## Matching a target lattice parameter a within crystals with the rock-salt structure

This search covered 9 crystals with the rock-salt structure and sought a lattice parameter a of 6.07 Å, within 0.08 Å. Each candidate was calculated individually with PBE using VASP 6.6.1. For all candidates, the mean atomic mass was available beforehand and is listed below.

\begin{tabular}{lr}
\hline
candidate & mean atomic mass (u) \\
\hline
LaSe & 108.94 \\
BiP & 119.98 \\
PbB & 109.00 \\
BiN & 111.49 \\
MoF & 57.47 \\
CuO & 39.77 \\
BiAs & 141.95 \\
OsH & 95.62 \\
BO & 13.40 \\
\hline
\end{tabular}

Earlier results for crystals with the rock-salt structure showed that those with a higher mean atomic mass mostly had a larger lattice parameter a. This trend guided the choice of candidates.

First, 3.89 Å was obtained for BO. The result fell short of the target, so a candidate with a higher mean atomic mass was calculated next. For BiP, with 119.98 u, the result was 5.85 Å. A linear estimate from the last two results indicated a mean atomic mass of about 131.94 u. The nearest remaining candidate, BiAs (141.95 u), yielded 6.04 Å. The result met the target of 6.07 Å within the tolerance, and this crystal was taken as the one sought.